### Screening crystals of space group Pm-3 for a chosen degree of spin polarisation near the Fermi level

Which of these 10 crystals of space group Pm-3 has a degree of spin polarisation near the Fermi level of 20.4 %, within 0.7 %? We calculate the degree of spin polarisation near the Fermi level one candidate at a time with PBEsol in VASP 6.6.1.

Here is the volume per atom of each candidate, as found in earlier calculations.

```
candidate  volume per atom (Å³)
CoAgMo6                   14.82
CoNiMo6                   14.09
V6NiGe                    12.66
V6GaPb                    14.26
CoCuW6                    14.58
CoPtMo6                   14.72
CoRhMo6                   14.56
CoPtW6                    15.04
V6AlGe                    13.22
V6NiSi                    12.43
```

For crystals of space group Pm-3, earlier results point to a pattern: when the volume per atom is larger, the degree of spin polarisation near the Fermi level is mostly higher as well. We choose candidates with that in mind.

Starting with CoNiMo6, we get 14.6 %. Since that is too low, we choose CoAgMo6, with a larger volume per atom of 14.82 Å³, and obtain 20.1 %. With 20.1 %, CoAgMo6 is within range of 20.4 %. That took two runs.